Here we search for the pressure that gives Nb2AlC (P6_3/mmc) a maximum zone-centre phonon frequency without LO shift of 669.6 cm⁻¹, within 2.0 cm⁻¹. Each run is a calculation with PBE in the unnamed code. For this question, the runs are limited to 0, 3, 6 and 12 GPa. Other settings cannot be computed here.

At 3 GPa, the first calculation gives 642.2 cm⁻¹. Too low. To see which way the value moves, we need a second run, this time at 0 GPa. It gives 632.2 cm⁻¹. A linear estimate based on the last two runs points to about 11.2 GPa. At 12 GPa, the nearest available setting, the result is 669.5 cm⁻¹. This falls within the tolerance, so the search is finished.